The aim was to find the strain along a shortest lattice vector under uniaxial stress at which the minimum direct gap of ZrHfSe4 (single layer) reached 0.391 eV, within 0.010 eV. Calculations with PBEsol in VASP 6.6.1 were used. Runs were possible only at -1.5, 0, +1.5 and +3 %.

Run 1 was made at 0 % and gave 0.353 eV. One run below the target left the direction open, so the next was made at -1.5 %. It gave 0.217 eV. The direction was wrong, so the search turned to +3 %, which gave 0.430 eV. A straight line through the last two runs reached the target at about +2.2 %. The nearest available setting, +1.5 %, gave 0.394 eV. As this lay within the tolerance, the search stopped here, having used four runs.